This part of the data set asks which of 13 crystals with the cubic perovskite structure has a Young's modulus of 317.54 GPa, within 10.00 GPa. The Young's modulus is calculated for one candidate at a time with r2SCAN+rVV10 in VASP. Earlier calculations give the mean nearest-neighbour distance for every candidate, as shown in the following table.

| candidate | mean nearest-neighbour distance (Å) |
|---|---|
| SrCrO3 | 2.06 |
| KTaS3 | 2.61 |
| RbCdCl3 | 2.81 |
| KTaSe3 | 2.74 |
| KCoF3 | 2.17 |
| KCdF3 | 2.37 |
| CsCdCl3 | 2.83 |
| KTaO3 | 2.16 |
| SrMnO3 | 2.05 |
| KNiF3 | 2.16 |
| KNbO3 | 2.16 |
| KCdCl3 | 2.80 |
| KMgF3 | 2.14 |

Within crystals with the cubic perovskite structure, previous results show an opposite trend between the two properties: as the mean nearest-neighbour distance increases, the Young's modulus mostly decreases. The next candidate is chosen with this in mind.

The first candidate is KTaSe3, and its Young's modulus comes out as 95.29 GPa. To bring the result up, the search picks a crystal with a smaller mean nearest-neighbour distance: KMgF3 (2.14 Å). It gives 135.53 GPa. The last result is too low, so a crystal with a smaller mean nearest-neighbour distance is next: SrMnO3, whose mean nearest-neighbour distance is 2.05 Å. It gives 319.33 GPa. The search stops here, since this crystal is the one that was looked for.